## Using the strain along [010] under uniaxial stress to bring the transverse strain of FePI (Pmn2_1) to a wanted value

Suppose we need FePI (Pmn2_1) with a transverse strain of -0.434 %, within 0.040 %. Which strain along [010] under uniaxial stress achieves this? Calculations with PBEsol+U in VASP 6.6.1 will tell. Calculations are available only at the following settings: -2, -1, +1 and +2 %.

The first run, at -2 %, gives 0.439 %. The value so far is too high. Because a crystal that is stretched in one direction usually shrinks across it, the next setting should lie on the side this indicates, so we try +1 %. It gives -0.231 %. Drawing a straight line through the last two points gives an estimate of about +1.9 %. We run the nearest setting, +2 %, and get -0.451 %. We have reached the target of -0.434 % within the tolerance, so we stop.